To find the strain along [0001] under uniaxial stress at which Zr3CN (R-3) has a uniaxial stress of 4.4 GPa (within 0.4 GPa), calculations were run with PET-MAD-S 1.6 using UPET 0.3.1. Calculations exist at -1.6, -0.8, +0.8 and +1.6 %. Settings in between were not run.

Starting at -0.8 %, the calculation gives -2.1 GPa. The current value is too low, and more stretching needs more tensile stress. The search therefore moves to +0.8 %, which gives 2.0 GPa. A straight line through the last two runs reaches the target at about +1.74 %. The nearest available setting is +1.6 %, which gives 4.1 GPa. That lies close enough to the target of 4.4 GPa, so no further runs are needed.